### A search among crystals that contain tin for a target volume per atom

The aim is to identify which of 14 crystals that contain tin has a volume per atom of 18.9 Å³, to within 0.9 Å³. The volume per atom is calculated with r2SCAN in the unnamed code, one candidate at a time.

The table below gives the mean atomic mass of the candidates, known before the search begins.

```
candidate   structure  mean atomic mass (u)
Si3Sn9O16        C222                 50.31
MgZnGeSnO6         R3                 37.70
Sn3Se2S          Immm                 91.02
Cs4GeSnI12       R-3m                124.77
InCuSn2        P4/mmm                103.95
CdAg2SnTe4      I-42m                119.66
SnSO           P4/nmm                 55.59
GeSn4Te5         R-3m                118.55
Si5Sn2Pb         Cmm2                 73.13
ZrSn2Pb3O9       Pmm2                 72.95
CuSn2          I4/mcm                100.32
SiGe4Sn3C8       Fmm2                 48.18
Ge3Sn3P5N3        P-6                 55.07
HfSnO4           Cmmm                 60.20
```

The choice of candidates draws on earlier results for crystals that contain tin, which indicate that a higher mean atomic mass mostly goes together with a larger volume per atom. The calculation for ZrSn2Pb3O9, taken first, gives 14.0 Å³. This value is too low, so a crystal with a higher mean atomic mass is considered next: Sn3Se2S, whose mean atomic mass is 91.02 u. It gives 26.4 Å³. Linear estimation from the two latest results indicates a mean atomic mass of about 80.09 u. Of those remaining, Si5Sn2Pb (73.13 u) is the nearest, and it gives 25.6 Å³. The guiding rule, applied to the results gathered so far, confines the mean atomic mass of the wanted crystal to the range from 72.95 u to 73.13 u. No candidate that remains untried lies in that range, and the search accordingly concludes after three runs. Of the crystals examined, ZrSn2Pb3O9 came closest, with 14.0 Å³.